Among 12 crystals with the cubic perovskite structure, we seek one with a Debye temperature of 161.80 K ± 20.00 K, computing candidates in turn with PET-MAD-S 1.6 using UPET.

For guidance, the mean atomic mass of each candidate is listed:

\begin{tabular}{lr}
\hline
candidate & mean atomic mass (u) \\
\hline
SrNbO3 & 45.70 \\
CsPbBr3 & 115.96 \\
KMgF3 & 24.08 \\
CsZnF3 & 51.06 \\
KTaO3 & 53.61 \\
NaMoO3 & 33.39 \\
CaMoO3 & 36.80 \\
BaTiO3 & 46.64 \\
BaNbO3 & 55.65 \\
CsCdF3 & 60.46 \\
CsHgF3 & 78.10 \\
TlHgCl3 & 102.26 \\
\hline
\end{tabular}

Among crystals with the cubic perovskite structure, a higher mean atomic mass has mostly gone with a lower Debye temperature in earlier results, and this guides the search. First, SrNbO3 is calculated: 542.14 K. The value is too high. TlHgCl3, with a higher mean atomic mass (102.26 u), gives 155.70 K. With this result, the crystal matching 161.80 K is found.